Which of 10 crystals of two elements has a minimum direct gap of 3.785 eV, to within 0.200 eV? I answer it with LDA in CP2K, one candidate after another. These values use structures that I first relax with PBE. The mean atomic mass is known for all candidates, as listed below.

```
candidate	structure	mean atomic mass (u)
SiO2	Pna2_1	20
Al2O3	C2/m	20
PbS	P6_3mc	120
MgO	P6_3mc	20
ZrO2	P2_1/c	41
Al2O3	Pbcn	20
Sc2O3	Ia-3	28
Y2O3	R-3c	45
Cr2O3	R-3c	30
Ga2Te3	Cc	104
```

I let earlier results for crystals of two elements guide the choice. In those, the minimum direct gap is mostly smaller where the mean atomic mass is higher. I start with Al2O3 (C2/m), which gives 4.518 eV. That is too high, so I take a crystal with a higher mean atomic mass next: Cr2O3, whose mean atomic mass is 30 u. It gives 1.389 eV. Too low, so I move to a lower mean atomic mass. Sc2O3 has 28 u and comes out at 3.715 eV. This meets the target 3.785 eV within the tolerance, and the search ends with this crystal.